This part searches for a value of the biaxial strain in the (001) plane that brings the mean nearest-neighbour distance of Ba2TiSnO6 (P4/mmm) to 2.1534 Å. Results within 0.0020 Å count as a match. The method is PBE, and the program is Quantum ESPRESSO 7.5. The calculations can only be done at -3, -2, -1 and 0 %.

The search begins at 0 %. Here the result is 2.1931 Å. So far the result is too high. Since stretching a crystal usually moves its atoms apart, the next setting should be -1 %. The run with -1 % gives 2.1819 Å. I drew a straight line through the last two results. It meets the target at about -3.5 %. The nearest setting is -3 %, which gives 2.1538 Å. This value is close enough to 2.1534 Å. No further runs are needed.